This section finds, by PBE+D3(BJ) calculations in VASP, the biaxial strain in the (11-20) plane at which the volume per atom of Sn2SeS3 (P3m1) comes within 0.1 Å³ of 22.3 Å³. Calculations are available only at -3, -1.5, 0, +1.5 and +3 %.

At 0 %, the calculation yields 23.4 Å³. It is known that stretching a crystal usually gives it more volume. As the value so far is too high, the search continued with −3 %. The result was 22.3 Å³. The value of 22.3 Å³ at −3 % lies within the tolerance, and the search ends after two runs.